The target is a lattice parameter a of 19.191 Å for AlGa3In2P6 (Cm), with a tolerance of 0.030 Å. We vary the pressure and compute each setting with LDA in CP2K 2026.2. Runs are possible only at 0, 3, 6 and 9 GPa, and the search therefore stays within this set.

We begin with a run at 0 GPa. It gives 19.410 Å.

The current value is too high. Since pressure usually shortens the lattice parameters, the search moves to 6 GPa, which gives 18.988 Å.

The last two runs define a line that meets the target at roughly 3.1 GPa. We take the nearest setting, 3 GPa, and get 19.177 Å.

The result meets the target of 19.191 Å within the tolerance, so the search stops here.